The goal is the biaxial strain in the (100) plane that brings the density of Zn2GaCuTe4 (I-42m) to 5.623 g/cm³, with a tolerance of 0.007 g/cm³. The runs use optB88-vdW in SIESTA 5.4.2. For this question, the workflow performs runs at -1.6, -0.8, 0, +0.8 and +1.6 % and at no intermediate setting.

The search begins at 0 %, with a result of 5.590 g/cm³. Because stretching a crystal usually lowers its density, a result that is too low points to -1.6 % as the next setting. That run gives 5.665 g/cm³.

A straight line through the two latest results meets the target near -0.70 %, so the next run uses -0.8 % and returns 5.626 g/cm³. That is within the tolerance, which ends the search after three runs.